Which biaxial strain in the (0001) plane brings the minimum direct gap of BaTiO3 (R3m) to 3.157 eV, within 0.030 eV? Calculations with PBE, carried out in VASP, settle this. Runs are possible at -3, -1.5, 0, +1.5 and +3 % and at no other setting.

Starting at 0 %, we obtain 3.043 eV. The first result is too low. A second run at +1.5 % is needed to see the trend, and it gives 3.158 eV. This meets the target of 3.157 eV within the tolerance. The search stops after two runs. By interpolation, a value of precisely 3.157 eV corresponds to about +1.49 %.